Which of 9 crystals of space group P3m1 has an effective hole mass of 2.698 mₑ, within 0.060 mₑ? The effective hole mass is calculated with revTPSS in VASP, one candidate at a time. The crystal structures had been relaxed with r2SCAN before these calculations.

The band gap of each candidate is known from earlier calculations. The values are listed below.

| candidate | band gap (eV) |
|---|---|
| Zn2Cd4Se3S3 | 0.92 |
| Mn2Cd4Se3S3 | 0.34 |
| Mg2Cd4Se3S3 | 1.29 |
| HfSiC2 | 0.84 |
| Cd4Pb2Se3S3 | 1.41 |
| ZrSiC2 | 0.32 |
| TiSi2GeO8 | 4.57 |
| ZnPb2Te2Se | 0.56 |
| Si2GePbO8 | 1.56 |

Among crystals of space group P3m1, earlier results link a larger band gap to a larger effective hole mass in most cases. This guides the search. The first candidate is Mn2Cd4Se3S3. Its effective hole mass comes out at 0.361 mₑ. The value falls short of the target. A larger band gap is called for. Si2GePbO8 has 1.56 eV and gives 2.729 mₑ. This is the crystal that was sought.